**Searching crystals of the Cu3Au type that contain lanthanum for a target Debye temperature**

One candidate at a time, PET-OMAD-S calculations in UPET give the Debye temperature of 12 crystals of the Cu3Au type that contain lanthanum, until one reaches 124.3 K within 4.0 K.

Each candidate's mean atomic mass is already available, as listed here.

| candidate | mean atomic mass (u) |
|---|---|
| LiLa3 | 106 |
| LaY3 | 101 |
| LaHg3 | 185 |
| LaTl3 | 188 |
| LaIn3 | 121 |
| LaSn3 | 124 |
| LaBi3 | 191 |
| CaLa3 | 114 |
| LaPd3 | 115 |
| La3Y | 126 |
| LaPb3 | 190 |
| SrLa3 | 126 |

Within crystals of the Cu3Au type that contain lanthanum, earlier results link a higher mean atomic mass to a lower Debye temperature in most cases. This points the search to the next candidate.

For LaY3, calculated first, the result is 174.5 K. The result is above the target. We turn to LaIn3, whose mean atomic mass is higher at 121 u, and obtain 211.2 K. The result for LaIn3 moved away from the target, against the rule of thumb. So the mean atomic mass is not all that counts, and the search continues. To lower the result, we choose LaHg3, whose mean atomic mass of 185 u is higher. The calculation gives 124.4 K. This crystal is therefore the one sought, and the search ends after three runs.